Search for a target refractive index among crystals that contain gallium

Which of 13 crystals that contain gallium has a refractive index of 1.99, within 0.04? To answer this, the refractive index is computed with r2SCAN, using the unnamed plane-wave code, for one candidate at a time.

The table below lists the minimum direct gap of each candidate, taken from earlier calculations.

```
candidate           minimum direct gap (eV)
Ga6AsP5 (P3m1)                          1.4
Al2Ga2SnO8 (C2/m)                       3.8
GaAlN2 (R-3m)                           3.6
AlGa2As2P (P3m1)                        1.6
AlGa2AsP2 (C222_1)                      1.8
VGa3O7 (R3m)                            3.7
GaAgSiSe4 (I-4)                         2.3
Zn2GaCuS4 (I-42m)                       1.7
Sc3AlGaN5 (Cm)                          1.8
Ga4CN2O (I-42m)                         2.1
AgGaS2 (P3m1)                           1.5
YGaCO (P6_3mc)                          2.9
AlGaSe5 (I-4)                           2.1
```

The choice is guided by earlier results for crystals that contain gallium, in which a larger minimum direct gap was mostly accompanied by a lower refractive index.

The first candidate is AgGaS2, whose refractive index comes out as 2.95.

This is too high, so the next candidate should have a larger minimum direct gap: GaAlN2, with 3.6 eV. It gives 2.40.

Because the last result is too high, the search moves to a crystal with a larger minimum direct gap, namely Al2Ga2SnO8 (3.8 eV). The result is 1.82.

A straight line fitted to the previous two results reaches the target at a minimum direct gap of about 3.7 eV. Of those not yet calculated, VGa3O7 (3.7 eV) comes nearest and yields 1.97.

The target is reached with VGa3O7, at 1.97. In total, four runs were needed.